Which of 12 crystals that contain nitrogen has a minimum direct gap of 1.914 eV, within 0.080 eV? The minimum direct gap is calculated for one candidate at a time with r2SCAN in VASP. All calculations start from structures that had been relaxed with PBE+D3(BJ). The table below gives the known mean atomic mass of every candidate.

```
candidate         mean atomic mass (u)
GaB3AsN3 (Cm)                       27
MgZnBrN (R3m)                       46
Al2AsNO8 (P222)                     23
AlB4N5 (Fmm2)                       14
Zr2BrN2Cl (R3m)                     54
AlB2PN2 (Cm)                        18
ZrTiN2Cl2 (P2/m)                    40
AlB7N8 (Imm2)                       13
Al2GaN3 (P-3m1)                     28
AlB5N6 (P-62m)                      14
Al3B5N8 (Imm2)                      15
ScB5N6 (P-62m)                      15
```

Earlier results for crystals that contain nitrogen show that a higher mean atomic mass mostly goes with a smaller minimum direct gap. This guides the choice of candidates. First candidate: Al2AsNO8, with a minimum direct gap of 3.453 eV. Above the target. The search turns to MgZnBrN, whose mean atomic mass is 46 u, a higher value. Its result is 1.743 eV. The last two points, joined by a straight line, reach the target near a mean atomic mass of 44 u. ZrTiN2Cl2 is the nearest candidate left (40 u). It gives 1.892 eV. The search ends with this crystal, after three runs. Its result is within the tolerance.